# Setting biaxial strain in its plane to reach a chosen maximum zone-centre phonon frequency without LO shift in Sb2Te3 (single layer)

The aim is to find the biaxial strain in its plane at which Sb2Te3 (single layer) attains a maximum zone-centre phonon frequency without LO shift of 183.91 cm⁻¹ (tolerance 0.40 cm⁻¹). Calculations with LDA in VASP 6.6.1 are used to answer this. Results can be obtained at -1, -0.5, 0, +0.5 and +1 %. Intermediate or additional settings are not available.

A first calculation is made at 0 %, with the result 179.87 cm⁻¹. The value falls short of the target, and one run alone does not indicate the direction of change. A second run at +1 % yields 175.97 cm⁻¹.

On a linear estimate from the last two runs, about -1.04 % is required. The run at -1 %, closest to this, gives 184.13 cm⁻¹. The target is thereby reached within the tolerance, which ends the search after a total of three runs.